**Setting strain along [111] under uniaxial stress to reach a chosen volume per atom in CoSe2 (Pa-3)**

At which strain along [111] under uniaxial stress does the volume per atom of CoSe2 (Pa-3) reach 15.875 Å³, within 0.010 Å³? This is determined here through PBEsol calculations in GPAW 26.7.0. Only the settings -1, 0, +1 and +2 % are accessible to the calculations.

The search begins at 0 %, which gives 15.723 Å³. At this stage the result is too low. It is known that stretching a crystal usually gives it more volume. The search therefore moves to +1 %, where the value is 15.795 Å³. A straight line through the last two runs reaches the target at about +2.1 %. The nearest available setting, +2 %, gives 15.870 Å³. This meets the target within the tolerance. The search concludes after three runs.